Which of 12 crystals of four elements has a minimum direct gap of 0.454 eV, within 0.100 eV? The minimum direct gap is calculated for one candidate at a time, with LDA in VASP. The geometries used here were relaxed with another method, PBE. Known values of the mean atomic mass for all candidates:

| candidate | structure | mean atomic mass (u) |
|---|---|---|
| Ba2Ti3PbO9 | P4/mmm | 51.3 |
| GeSnTeSe | R3m | 99.5 |
| YSc2Al3O9 | Cmmm | 26.9 |
| Li16Nb2N8O | R-3 | 15.7 |
| LiGaIr4O8 | F-43m | 69.5 |
| Al3Ga2AsP4 | R3m | 41.9 |
| ZrHfGe2O8 | Cmm2 | 45.2 |
| SrCaTi2O6 | P4/mmm | 31.9 |
| Sr2ZrTiO6 | P4mm | 41.0 |
| Pb6Te3Se2S | C2/m | 151.3 |
| HfAl2PbO6 | R32 | 53.6 |
| Ca2TaBiO6 | I4/m | 56.6 |

We choose by mean atomic mass. For crystals of four elements, a higher mean atomic mass has mostly gone with a smaller minimum direct gap. First candidate: HfAl2PbO6. Result: 3.046 eV. Above the target. The next candidate, Pb6Te3Se2S, has a higher mean atomic mass of 151.3 u. It gives 0.524 eV. So this is the crystal we wanted. It meets 0.454 eV.